### Selecting one of the crystals that contain cobalt by its density

The question here is which of 11 crystals that contain cobalt has a density of 14.128 g/cm³, to within 0.300 g/cm³. I calculated the density of the candidates one after another with MS2, using VASP 6.6.1. The mean atomic mass of each candidate is already known and is listed in the table below.

\begin{tabular}{lrr}
\hline
candidate & structure & mean atomic mass (u) \\
\hline
TiCo & WC type & 53.40 \\
TaCo & WC type & 119.94 \\
Al2CoIr & I4/mmm & 76.28 \\
Co3Ni2Si10 & Immm & 38.34 \\
CoSiGe & half-Heusler & 53.22 \\
Ti2TaCoSi4 & Pmmm & 55.99 \\
Co2NiRuSi8 & C2/m & 41.86 \\
Co2AgIr & P4/mmm & 104.49 \\
CoSi & P2\_13 & 43.51 \\
CoCu2SnS4 & Fmm2 & 54.12 \\
CoNiSiGe & P4mm & 54.59 \\
\hline
\end{tabular}

I chose candidates using a trend seen in earlier results for crystals that contain cobalt: those with a higher mean atomic mass mostly also have a higher density.

The first candidate was Co2AgIr, for which I obtained a density of 12.934 g/cm³.

Since the result is below the target, the next candidate was TaCo, with a higher mean atomic mass of 119.94 u. This gave 13.971 g/cm³.

This matches the target of 14.128 g/cm³ within the tolerance, so the search ended here after two runs.